Which of 12 crystals of four elements reaches a formation energy of −0.427 eV/atom, within 0.080 eV/atom? We compute candidates one by one using PBEsol in VASP.

For each candidate, the mean nearest-neighbour distance is already known from earlier calculations. The table collects these values.

| candidate | mean nearest-neighbour distance (Å) |
|---|---|
| Y2Cr2S3O3 (P-4m2) | 2.18 |
| BaSrRuO4 (I4mm) | 2.16 |
| Cs2LuAgI6 (Fm-3m) | 3.18 |
| Na2ZnSnO4 (C2/m) | 2.17 |
| GaCdPd10As2 (Pmmm) | 2.55 |
| NaLuPd6O8 (Pm-3) | 2.08 |
| YNbCS (R3m) | 2.36 |
| Ba3Ti2TaO9 (P4/mmm) | 2.15 |
| SrNb2SnO6 (P4/mmm) | 2.17 |
| In3Sn4SbSe10 (Pm) | 2.76 |
| MgGaInSe4 (R3m) | 2.53 |
| In4SbAs2P (Pm) | 2.62 |

Among crystals of four elements, a larger mean nearest-neighbour distance mostly goes with a higher formation energy, according to earlier results. The search uses this to pick candidates.

First candidate: MgGaInSe4. Its formation energy comes out at −0.647 eV/atom. That is too low, so we move to a crystal with a larger mean nearest-neighbour distance: GaCdPd10As2, at 2.55 Å. It gives −0.448 eV/atom. That matches −0.427 eV/atom, and the search ends with this crystal after two runs.